We seek the pressure that brings the minimum direct gap of MoTe4Br (P-1) to 1.00 eV, within 0.01 eV, using r2SCAN+D3(BJ) calculations in GPAW. Given: calculations can be carried out at 0, 1, 2 and 4 GPa and at no intermediate or further setting.

Run 1 (0 GPa): 1.04 eV. Since the first run already sat at an end of the range and came out too high, every remaining candidate lies on one side of it. Next: 2 GPa. Result: 0.97 eV. The last two runs, joined by a straight line, put the target near 1.1 GPa. Run at 1 GPa, the closest available: 1.00 eV. That meets the target of 1.00 eV within the tolerance, so no further run is needed.